Finding the strain along [001] under uniaxial stress that gives MgO (rock salt) a set band gap

At which strain along [001] under uniaxial stress would the band gap of MgO (rock salt) come to 5.098 eV, within 0.010 eV? We answered this with LDA runs in GPAW 26.7.0. Only the settings -2, -1, 0, +1 and +2 % were accessible to the calculations.

We started at 0 %, which gave 5.018 eV. As the value was too low and the direction unclear, we made a second run at −2 %. The result was 5.104 eV. The value was within the tolerance, which ended the search.